## Matching a target bulk modulus among crystals that contain zinc

The question was which of 16 crystals that contain zinc had a bulk modulus of 136.1 GPa, within 5.0 GPa. The bulk modulus was calculated for one candidate at a time with MACE-MPA-0 in MACE 0.3.16.

The following table lists the mean nearest-neighbour distance of every candidate, as obtained in earlier calculations.

| candidate | structure | mean nearest-neighbour distance (Å) |
|---|---|---|
| ZnTe | zinc blende | 2.687 |
| Mg3Zn2O5 | R-3m | 2.132 |
| EuZnCdP2 | P3m1 | 2.643 |
| Mg2Zn2CdSe5 | Imm2 | 2.558 |
| Mn2ZnCdTe4 | Pm | 2.752 |
| ZnCoTe2 | P3m1 | 2.553 |
| Zn3CdSiSnO8 | R3m | 1.915 |
| MnZn2CdO4 | Pm | 2.033 |
| ScZnTl | P6_3/mmc | 2.833 |
| ZnCd2O3 | Immm | 2.247 |
| MgZn4O5 | R-3m | 2.155 |
| Zn2TeSe | R-3m | 2.747 |
| ZnAlGa3CdO8 | Cm | 1.926 |
| Zn6Te2SeS3 | Pmm2 | 2.455 |
| Mg2ZnCuO4 | Pm | 1.957 |
| ZnCd2HgSe4 | Pm | 2.599 |

The choice of candidates followed earlier results for crystals that contain zinc, in which a larger mean nearest-neighbour distance mostly came with a lower bulk modulus.

First, ScZnTl was taken, giving a bulk modulus of 75.2 GPa. Since the value fell short of the target, the next candidate was Zn6Te2SeS3, with a smaller mean nearest-neighbour distance of 2.455 Å. Its result was 53.9 GPa. Contrary to the rule of thumb, Zn6Te2SeS3 gave a value further from the target. The mean nearest-neighbour distance alone did not decide the outcome. A candidate with a smaller mean nearest-neighbour distance was needed because the result was too low. ZnAlGa3CdO8, with 1.926 Å, gave 172.9 GPa. A straight line through the last two results put the target at a mean nearest-neighbour distance of about 2.090 Å. Of the remaining candidates, Mg3Zn2O5 came nearest, at 2.132 Å, and it gave 159.3 GPa. To bring the value down, ZnCd2O3 was calculated next, its mean nearest-neighbour distance being 2.247 Å and thus larger. The result was 136.4 GPa. As this crystal met the target of 136.1 GPa, it was taken as the result of the search.